Tuning the density of ScN (rock salt) by share of Sc replaced by Al

This exercise finds the share of Sc replaced by Al giving ScN (rock salt) a density of 4.29 g/cm³, within 0.02 g/cm³. All runs are PBEsol calculations in GPAW. The calculations can be set up for the following settings and no others: 0, 25, 50, 75 and 100 %.

The search begins at 100 %, with a result of 4.08 g/cm³. The first result, taken at an end of the range, was too low. This leaves only one direction open. Running with 75 % gives 4.11 g/cm³. The direction was right, the step too short. Going further to 25 % gives 4.28 g/cm³. This meets the target of 4.29 g/cm³ within the tolerance, and the search stops.